Locating a wanted net spin moment per atom among sheets that contain vanadium

One candidate at a time, PBE+D3(BJ) calculations in the unnamed code give the net spin moment per atom of 9 sheets that contain vanadium, with the aim of reaching 0.15 μB within 0.01 μB.

Earlier calculations give the following density of states near the Fermi level for each of the candidates.

| candidate | form | DOS within 0.2 eV of the Fermi level (states/eV per atom) |
|---|---|---|
| V4Te6SeS | single layer | 0.64 |
| VSnSeS3 | single layer | 0.48 |
| NbVSnS6 | single layer | 0.41 |
| VSe2 | single layer | 0.54 |
| HfVS4 | 2 layers | 0.44 |
| VSnS4 | 2 layers | 0.37 |
| TiVTe4 | 2 layers | 0.57 |
| VBrO | single layer | 0.78 |
| TiVSnS6 | 2 layers | 0.38 |

In earlier results for sheets that contain vanadium, a larger net spin moment per atom is mostly found together with a higher density of states near the Fermi level. This helps in picking the next candidate. The search starts with V4Te6SeS, which gives a net spin moment per atom of 0.17 μB. The result is too high. Turning to a lower density of states near the Fermi level, the next candidate is TiVTe4 (0.57 states/eV per atom), which gives 0.20 μB. With TiVTe4, the result moved in the wrong direction, so the density of states near the Fermi level does not fully determine the outcome. The search continues from here. With the value too high, a candidate with a lower density of states near the Fermi level follows. VSe2, whose density of states near the Fermi level is 0.54 states/eV per atom, gives 0.18 μB. According to a straight line through the last two results, a density of states near the Fermi level of about 0.50 states/eV per atom should meet the target. The closest of the remaining crystals is VSnSeS3, with 0.48 states/eV per atom, which gives 0.14 μB. This crystal is the one that was looked for, and the search ends after four runs.